Finding the right share of As replaced by Sb for a chosen mean nearest-neighbour distance in GaIn4As5 (Imm2)

For GaIn4As5 (Imm2), the aim is a mean nearest-neighbour distance of 2.771 Å, within 0.010 Å. The question is what share of As replaced by Sb gets there, and r2SCAN calculations in VASP answer it. The search is confined to 0, 40, 60, 80 and 100 %, as these are the only settings at which runs can be made.

The first run, at 40 %, gives 2.621 Å. The value is below the target. With a single point the direction is unclear, so the next run is at 80 %, giving 2.709 Å. The last step went the right way but not far enough, so the next run goes further, to 100 %. It gives 2.768 Å. With that, the target of 2.771 Å is met within the tolerance after three runs.